## Locating the pressure at which CuGe3Te4 (Cmmm) attains a given density

For CuGe3Te4 (Cmmm), the question is which pressure brings the density to 7.254 g/cm³, within 0.040 g/cm³. This is answered by calculations with PET-MAD-S 1.6 in UPET. Runs are limited to 0, 2, 4, 6 and 8 GPa, and no intermediate settings are available.

The initial calculation at 4 GPa yields 7.064 g/cm³. Physically, pressure raises the density. As the value so far is too low, the next run was made with 6 GPa, which yields 7.258 g/cm³. The deviation from the target is now within the tolerance. In all, two runs were made. Interpolated between the calculated points, 7.254 g/cm³ is reached at about 5.96 GPa.